### Tuning the volume per atom of GaInSb2 (P3m1) by share of Ga replaced by Al

At which share of Ga replaced by Al does the volume per atom of GaInSb2 (P3m1) reach 31.573 Å³, within 0.010 Å³? Calculations with PBEsol in VASP answer this. Calculations can be done at 0, 33.3, 66.7 and 100 % and at no other setting.

A first calculation at 100 % yields 31.848 Å³. A value that is too high at the outermost setting leaves a single direction open. The search therefore continues with 66.7 % and obtains 31.733 Å³.

A straight line through the last two runs reaches the target at about 20 %. The nearest setting available is 33.3 %, which gives 31.691 Å³. The last change went the right way without reaching the target. Continuing to 0 % gives 31.569 Å³. The result lies close enough to 31.573 Å³, so the search stops after four runs.